For BaSnO3 (cubic perovskite), we look for the share of Ba replaced by Sr that brings the density to 7.20 g/cm³, allowing a deviation of 0.05 g/cm³, and we do so by running rigid-ion Morse calculations in LAMMPS. In answering this, we are restricted to the settings at which a run can be made, namely 0, 33.3, 66.7 and 100 %.

The first run, at 100 %, gives 6.27 g/cm³.

A value that is too low at an end of the range tells us which way to go, since settings exist on one side only. The next step is 33.3 %, and this run gives 6.89 g/cm³.

That step moved the right way yet fell short, so the next run is at 0 %, further along, and it yields 7.19 g/cm³.

The result therefore lies close enough to the target of 7.20 g/cm³, and we stop after three runs.